### Adjusting the biaxial strain in the (001) plane to reach a target density in MnBi2Se4 (C2/m)

In this example, the biaxial strain in the (001) plane is sought at which the density of MnBi2Se4 (C2/m) reaches 7.42 g/cm³, within 0.01 g/cm³. The question is answered by calculations with PBEsol in GPAW. For this question, the settings at which runs can be carried out are -1.5, -1, -0.5 and 0 %, and no others.

First, the calculation is run at 0 %, giving 7.35 g/cm³.
The result obtained so far is too low. This can be corrected by using the fact that stretching a crystal usually lowers its density. On that basis -1 % is chosen, giving 7.42 g/cm³.
The result is close enough to the target, 7.42 g/cm³, and no further runs are needed. In total, two runs were made.